Among 10 crystals that contain aluminium, I searched for one whose elastic constant C11 is 71.74 GPa to within 10.00 GPa. Each candidate was calculated separately with vdW-DF-cx in SIESTA. Earlier calculations provide the mean nearest-neighbour distance for all candidates. I list them here.

\begin{tabular}{lrr}
\hline
candidate & structure & mean nearest-neighbour distance (Å) \\
\hline
Al3SbAs2 & P3m1 & 2.51 \\
Sc2AlGaN4 & P4/mmm & 2.14 \\
AlN & wurtzite & 1.90 \\
LiMgAl & half-Heusler & 2.76 \\
Al3CuP2Te2 & P-4m2 & 2.47 \\
CaAl2 & P6/mmm & 2.85 \\
BaAlSiH & P3m1 & 2.16 \\
Sc2AlN3 & I-4m2 & 2.02 \\
AlHgSbSe & R3m & 2.57 \\
CaAl2S4 & spinel & 2.50 \\
\hline
\end{tabular}

To choose among the candidates, I rely on earlier results for crystals that contain aluminium, which show that those with a larger mean nearest-neighbour distance mostly have a lower elastic constant C11.

I began with Al3SbAs2, whose elastic constant C11 I calculated as 115.83 GPa.

To bring the value down, I picked AlHgSbSe, with a larger mean nearest-neighbour distance (2.57 Å), and got 79.83 GPa.

This is the crystal the search was meant to find, and no further candidates need checking.